**Selecting from crystals of space group P4_2/mnm by formation energy**

We look for a crystal among 8 crystals of space group P4_2/mnm whose formation energy is −0.5452 eV/atom, to within 0.0900 eV/atom. Each candidate is calculated in turn with LDA, using GPAW. For each candidate, the volume per atom is already known from previous calculations. The values are:

\begin{tabular}{lr}
\hline
candidate & volume per atom (Å³) \\
\hline
GaSb & 29.2 \\
GaN & 12.1 \\
MoO2 & 10.5 \\
AlAs & 23.5 \\
BeO & 7.0 \\
VO2 & 9.3 \\
Ga3Ru & 16.9 \\
AlP & 21.0 \\
\hline
\end{tabular}

Among crystals of space group P4_2/mnm, a larger volume per atom has mostly gone together with a higher formation energy in earlier results. The search uses this as a guide.

Starting with GaSb, we obtain a formation energy of −0.0554 eV/atom. Since the value is too high, the next candidate is AlAs, with a smaller volume per atom of 23.5 Å³. Its result is −0.3956 eV/atom. A straight line through the last two results places the target at a volume per atom of about 21.0 Å³. The closest remaining candidate is AlP (21.0 Å³), which gives −0.5362 eV/atom. This crystal therefore meets the requirement, which completes the search.